For BaLi4N2 (I4_1/amd) we search for the biaxial strain in the (110) plane that gives a volume per atom of 14.637 Å³ within 0.010 Å³. Each run is a PBEsol calculation in VASP. The setup allows runs at -0.5, 0, +0.5 and +1 % and at nothing in between.

We start at 0 % and get 14.712 Å³.

The current result is too high. It helps to recall that stretching a crystal usually gives it more volume. Following that, we moved to −0.5 %, with a result of 14.637 Å³. This is within the tolerance, and the search is complete after two runs.